Which biaxial strain in the (001) plane brings the in-plane stress of LiZnP (half-Heusler) to 2.872 GPa, within 0.300 GPa, was established by successive PBEsol calculations with VASP. Calculations are available only at -2, -1, +1 and +2 %, so the search is confined to these settings.

Starting at +1 %, the calculation gives 1.471 GPa.

Because more stretching needs more tensile stress, a result that is too low points to the side of the range where +2 % lies, and the run at that setting gave 2.850 GPa.

This lies within the tolerance, and the search ended there.